## Finding the strain along [001] under uniaxial stress that gives Zn2Al5Cu3 (Cm) the wanted density

Problem: at which strain along [001] under uniaxial stress does the density of Zn2Al5Cu3 (Cm) reach 5.18 g/cm³, to within 0.01 g/cm³? We answer this with PET-OMAD-S calculations in UPET 0.3.1. Keep in mind that calculations are available only at -2.4, -1.2, 0, +1.2 and +2.4 %, so the answer has to be one of these settings.

At 0 %, the first calculation yields 5.22 g/cm³. So far the result is too high. Recall that stretching a crystal usually lowers its density. Following that, we try +2.4 % next and obtain 5.18 g/cm³. That is close enough to the target of 5.18 g/cm³, and the search ends after two runs.